### Tuning the volume per atom of Pb4Se3S (R-3m) by strain along [11-20] under uniaxial stress

Target: a volume per atom of 29.490 Å³ for Pb4Se3S (R-3m), within 0.010 Å³. Calculations with SevenNet-0 in SevenNet search over strain along [11-20] under uniaxial stress. Runs can be made at -1, 0, +1 and +2 % and at no other settings.

The search starts at 0 % and gets 29.336 Å³. It is known that stretching a crystal usually gives it more volume. With the current value too low, the next setting is +2 %, giving 29.496 Å³. That is close enough to 29.490 Å³, within tolerance, so no further run is made.